The search covers 13 crystals with the wurtzite structure, looking for a minimum direct gap of 1.7 eV with a tolerance of 0.2 eV. Each candidate is calculated separately with r2SCAN+D4 in VASP.

For each candidate, the mean nearest-neighbour distance is known from earlier calculations and appears in the following table.

| candidate | mean nearest-neighbour distance (Å) |
|---|---|
| AlP | 2.360 |
| GaP | 2.349 |
| LiCl | 2.356 |
| GaAs | 2.442 |
| AlSb | 2.666 |
| InP | 2.546 |
| CdS | 2.537 |
| InAs | 2.634 |
| GaSb | 2.641 |
| GaN | 1.943 |
| AlN | 1.882 |
| AlAs | 2.448 |
| CdSe | 2.647 |

Among crystals with the wurtzite structure, a larger mean nearest-neighbour distance mostly goes with a smaller minimum direct gap, according to earlier results. The search uses this trend to pick the next candidate.

First, GaSb is calculated, giving a minimum direct gap of 0.4 eV. The next candidate, AlAs, has a smaller mean nearest-neighbour distance of 2.448 Å, chosen because the last result was too low. Its result is 2.3 eV. Joining the last two points by a straight line gives about 2.509 Å as the mean nearest-neighbour distance for the target. Among those left, CdS at 2.537 Å is nearest, with a result of 1.6 eV. This crystal meets the target of 1.7 eV, so the search ends after three runs.